We calculate the transverse strain of AlGa2BAs4 (Pm) with PBE in GPAW at several values of the strain along [100] under uniaxial stress, and stop when it reaches -0.207 % within 0.050 %. At present the workflow accepts just the settings -1.5, -0.75, +0.75 and +1.5 %.

The first run, at -1.5 %, gives 0.467 %. The last run leaves the value too high. It is known that a crystal that is stretched in one direction usually shrinks across it. Accordingly, the next run takes +0.75 %, giving -0.222 %. The value is close enough to -0.207 %, so no further runs follow. If we interpolate between the runs, exactly -0.207 % falls at about +0.701 %.